This search varies the strain along [100] under uniaxial stress for ZrHfTi2O8 (Cmm2). The target transverse strain is 0.127 %, within 0.010 %. Each run is a calculation with r2SCAN in the unnamed code. Only the settings -1, -0.5, +0.5 and +1 % can be computed.

Run 1 is at −0.5 %. It gives 0.065 %. Result so far: too low. From physics, a crystal that is stretched in one direction usually shrinks across it. The search therefore continues with −1 %, which gives 0.133 %.

This is close enough. The search stops. Interpolation between the runs puts exactly 0.127 % at about −0.956 %.